**Target strain normal to the plane of Mg2Zn3O5 (Cm): scan in biaxial strain in the (001) plane**

For Mg2Zn3O5 (Cm), the biaxial strain in the (001) plane is varied until the strain normal to the plane is within 0.3 % of 1.6 %. All runs use MACE-MPA-0 in MACE. Runs exist for -2.4, -1.2, +1.2 and +2.4 % only. Other settings are not covered.

At -2.4 %, the first calculation yields 2.9 %. Value so far: too high. Physically, a crystal that is stretched in a plane usually gets thinner across it. The search therefore moves to +1.2 %, with the result -1.5 %.

From the last two points, a straight line predicts the target at about -1.3 %. Running at -1.2 %, the nearest available value, gives 1.4 %. The result matches 1.6 % within the tolerance. The search ends after three runs.